In this section I look for the biaxial strain in the (001) plane that brings the volume per atom of FeNi (P4/mmm) to 10.286 Å³, within 0.010 Å³, with calculations done in LAMMPS at the EAM level. Only the settings -1, 0, +1 and +2 % were available for the runs.

The search begins at +2 %, where the result is 10.399 Å³. It is known that stretching a crystal usually gives it more volume. As the current value was too high, this pointed towards +1 %, and that run returned 10.361 Å³.

From a linear estimate based on the last two runs, the target should be reached at about -1.0 %. Running at the nearest available setting, -1 %, gives 10.266 Å³. Because the target falls between the values at -1 % and +1 %, I ran the next calculation at 0 %, in between, and obtained 10.319 Å³. Neither -1 % nor 0 % meets the tolerance, although the target of 10.286 Å³ lies between their results and the two settings are neighbours. The closest result is 10.266 Å³, from -1 %. Drawing a straight line between both results gives about -0.6 % for the target.